Search among crystals of two elements for a given transverse speed of sound

This search looks for a transverse speed of sound of 5.617 km/s, within 0.200 km/s, among 12 crystals of two elements. Each candidate is calculated in turn, using MACE-MPA-0 in MACE. Candidates and their known mean atomic mass:

```
candidate	structure	mean atomic mass (u)
AgW3	R-3m	164.85
Si9Ge	R3m	32.54
TiZn2	cubic Laves	59.54
Ni5Sn	R32	68.70
Ni2Au	Immm	104.79
CaGe2	I4/mmm	61.78
Ni5Pd2	Immm	72.33
ScN	rock salt	29.48
MgO	rock salt	20.15
CuRu	P3m1	82.31
Ge7C	P-43m	65.05
CdO	zinc blende	64.20
```

For crystals of two elements, earlier results link the two properties. Those with a higher mean atomic mass mostly have a lower transverse speed of sound. The next candidate is chosen on this basis.

We start with CaGe2. It gives 1.697 km/s. This is too low. So a crystal with a lower mean atomic mass is next: MgO, with 20.15 u. It gives 5.739 km/s. This crystal meets the target of 5.617 km/s. The search ends here.